The question is which biaxial strain in the (110) plane brings the minimum optical phonon frequency of Li2S (antifluorite) to 285.2 cm⁻¹, within 3.0 cm⁻¹. Calculations with PBEsol in Quantum ESPRESSO 7.5 answer it. Runs are possible only at -1.5, 0, +1.5 and +3 %.

Starting at 0 % yields 336.7 cm⁻¹. The value is too high, and one run gives no direction. So the next run is at +3 %. It gives 284.4 cm⁻¹. This matches the target within the tolerance. The search ends here.